# Biaxial strain in the (001) plane as a control parameter for the volume per atom of CoNi2S4 (spinel)

For CoNi2S4 (spinel), the biaxial strain in the (001) plane required to bring the volume per atom to 14.265 Å³, within 0.040 Å³, was established by a series of r2SCAN calculations with the unnamed plane-wave code. The search is limited to the values -2.4, -1.2, 0, +1.2 and +2.4 %, at which calculations can be performed.

A first run at 0 % gave 14.493 Å³.

The value obtained so far was too high. Since stretching a crystal usually gives it more volume, the search moved to −2.4 %, which gave 14.048 Å³.

The target is reached at about −1.2 % according to a straight line through the last two results. At −1.2 %, the closest available setting, 14.268 Å³ was found.

This result agrees with the target within the tolerance, so that no further runs were required.